**A wanted effective hole mass among crystals of space group C2: search notes**

Question: which of the 11 crystals of space group C2 has an effective hole mass of 1.94 mₑ, within 0.09 mₑ? I calculate the effective hole mass with PBEsol in VASP, one candidate at a time. The geometries come from an earlier relaxation with PBE.

I collect the minimum direct gap of each candidate from earlier calculations in the table below.

| candidate | minimum direct gap (eV) |
|---|---|
| Ga3In2N5 | 0.5 |
| YSc3Al2N6 | 1.3 |
| Ga3In2P5 | 1.0 |
| Al4N3F3 | 3.0 |
| Zr3Hf3Si2O16 | 4.1 |
| Si3GeO8 | 4.4 |
| YSc4InN6 | 1.4 |
| Si3Ge2O10 | 4.4 |
| GaInTeSe | 0.4 |
| B3BiO6 | 4.2 |
| LuYTa2O8 | 4.2 |

For crystals of space group C2, earlier results suggest that the effective hole mass is mostly larger where the minimum direct gap is larger. I pick candidates on that basis. The first crystal I calculate is Si3GeO8, with an effective hole mass of 2.34 mₑ. The result is too high. Next is Zr3Hf3Si2O16, with a minimum direct gap of 4.1 eV, which is smaller. It gives 2.29 mₑ. That is above the target. I move to a smaller minimum direct gap and take Al4N3F3 (3.0 eV), which gives 1.93 mₑ. That is the one. I stop here.